### Search over biaxial strain in the (0001) plane for the in-plane stress of WMoN2 (P6_3/mmc)

Calculations with PBEsol in Quantum ESPRESSO 7.5 determine the biaxial strain in the (0001) plane at which the in-plane stress of WMoN2 (P6_3/mmc) comes to 11.62 GPa, within 1.00 GPa. The available settings are limited to -1.6, -0.8, +0.8 and +1.6 %.

A first calculation at -1.6 % yields -13.68 GPa. It is known that more stretching needs more tensile stress. The value so far being too low, +0.8 % was chosen next and gave 5.87 GPa.

By a straight line through the two latest values, the target lies at about +1.51 %. At +1.6 %, the nearest setting, the result is 11.33 GPa. This is within the tolerance. The search ends after three runs.